Finding the right pressure for a chosen lattice parameter c in SiC (P6_3mc)

We look for the pressure that gives SiC (P6_3mc) a lattice parameter c of 9.968 Å, within 0.006 Å. Each run is a PBE+D4 calculation in CP2K. Runs were possible at a fixed set of settings only. These were 0, 3, 6 and 9 GPa.

The first run is at 0 GPa. It gives 10.057 Å.

The search tries 3 GPa next and gets 10.012 Å. The reason for this choice is simple. The value was too high, and pressure usually shortens the lattice parameters.

Draw a straight line through the last two points. It reaches the target near 5.9 GPa. At 6 GPa, the nearest option, the result is 9.969 Å.

That is within the tolerance, and the search ends.

The following table gathers the runs described above, in the order they were done.

\begin{tabular}{lr}
\hline
pressure (GPa) & c (Å) \\
\hline
0 & 10.057 \\
3 & 10.012 \\
6 & 9.969 \\
\hline
\end{tabular}